## Picking out a crystal with the right formation energy from crystals of space group C2/m

We have 11 crystals of space group C2/m, and we want to find one with a formation energy of -2.151 eV/atom, within 0.100 eV/atom. The formation energy is calculated with PBEsol in the unnamed code, one candidate at a time.

The following table gives one value per candidate: its mean nearest-neighbour distance, as found in earlier calculations.

```
candidate  mean nearest-neighbour distance (Å)
Ce3HfO8                                 2.2463
TiAl4Mo                                 2.6333
Cr2GaAuO4                               1.9965
Rb5KF6                                  2.7411
Sn6Te5Se                                3.0632
Pt4SiGe                                 2.4569
CoCuAg2                                 2.6751
SiGeO4                                  1.8016
ZrIn2F6                                 2.1313
CrAsP                                   2.3470
Ta2NbC3                                 2.2117
```

Among crystals of space group C2/m, a larger mean nearest-neighbour distance mostly goes together with a higher formation energy, as earlier results show. This gives us a useful hint for choosing the next candidate.

The first candidate is Sn6Te5Se. Its formation energy comes out as -0.311 eV/atom. Since the value exceeds the target, the next candidate should have a smaller mean nearest-neighbour distance. The calculation for Pt4SiGe, whose mean nearest-neighbour distance is 2.4569 Å, gives -0.575 eV/atom. The result is above the target. Moving to a smaller mean nearest-neighbour distance leads to Cr2GaAuO4, whose mean nearest-neighbour distance is 1.9965 Å. The calculation gives -1.420 eV/atom. To bring the value down, a crystal with a smaller mean nearest-neighbour distance is needed. SiGeO4, with a mean nearest-neighbour distance of 1.8016 Å, gives -2.161 eV/atom. We can stop here: this crystal meets the target of -2.151 eV/atom.